At which share of W replaced by Nb does WTeS (R3m) have a density of 7.7 g/cm³? Tolerance 0.1 g/cm³. Runs use PBE+D3(BJ) in VASP. The available settings are 0, 25, 50, 75 and 100 %. Nothing in between can be run.

Initial setting 75 %. Got 7.1 g/cm³. Value too low so far. Direction unknown, so tried 100 %. Got 6.4 g/cm³. By a straight line through the last two points, the target lies at about 54 %. The run at 50 %, the closest setting available, gives 7.8 g/cm³. Close enough to 7.7 g/cm³. Search done after three runs.